# Which of the crystals of space group P4/nmm that contain phosphorus reaches the wanted density of states near the Fermi level

The search covers 10 crystals of space group P4/nmm that contain phosphorus and looks for a density of states near the Fermi level of 0.198 states/eV per atom, allowing 0.030 states/eV per atom. Candidates are calculated singly with PBE, using GPAW 26.7.0. Each candidate's volume per atom has been calculated before, and the table below summarizes these results.

```
candidate  volume per atom (Å³)
NaMnP                     16.70
MnCrP                     11.72
SrAlP                     27.25
Fe2P                      11.42
ZrNiP2                    14.59
BeInP                     18.10
LiNiP                     13.58
VMnP                      12.21
ZrPdP2                    16.08
KMnP                      25.52
```

The choice is guided by earlier results for crystals of space group P4/nmm that contain phosphorus, where the density of states near the Fermi level is mostly lower when the volume per atom is larger. Starting the search, NaMnP is calculated first and gives 0.540 states/eV per atom. This is too high, so the next candidate should have a larger volume per atom. The choice is KMnP, whose volume per atom is 25.52 Å³, and it gives 0.741 states/eV per atom. Here the rule of thumb fails: KMnP moves the result away from the target, showing that the volume per atom alone does not determine it. The workflow continues with another candidate. With the last result too high, SrAlP is chosen next for its larger volume per atom of 27.25 Å³. Its calculation gives 0.212 states/eV per atom. The result matches the target of 0.198 states/eV per atom within the tolerance, so the search stops with this crystal.